Here we search 13 crystals of three elements for an effective hole mass of 0.82 mₑ, allowing 0.06 mₑ either way. Every calculation is a TASK run in VASP 6.6.1, made for one candidate before moving on. All geometries were taken from earlier relaxations with PBEsol. The following table lists the band gap of the candidates, as found in earlier calculations.

\begin{tabular}{lrr}
\hline
candidate & structure & band gap (eV) \\
\hline
Hf2SeN2 & Immm & 2.9 \\
LiAgS & half-Heusler & 1.8 \\
CsNbS3 & Amm2 & 1.7 \\
GaAuS2 & I-42d & 0.9 \\
AgGaS2 & I-42d & 2.3 \\
GaCuS2 & I-42d & 1.9 \\
Hf2TeN2 & Immm & 1.6 \\
NaGaS2 & I-42d & 4.6 \\
RbNbS3 & Amm2 & 0.5 \\
GdGaO3 & R3c & 5.6 \\
Tl3BiSe3 & R3m & 1.6 \\
B3AsP2 & Pmm2 & 1.4 \\
KTlO & C2/m & 2.8 \\
\hline
\end{tabular}

Earlier results for crystals of three elements show that those with a larger band gap mostly have a larger effective hole mass. We use this to guide the choice.

For the first candidate, Hf2SeN2, we obtain an effective hole mass of 0.54 mₑ.

Since the value is too low, we choose NaGaS2, with a larger band gap of 4.6 eV, and obtain 0.83 mₑ.

That matches the target of 0.82 mₑ, so this crystal is the one sought.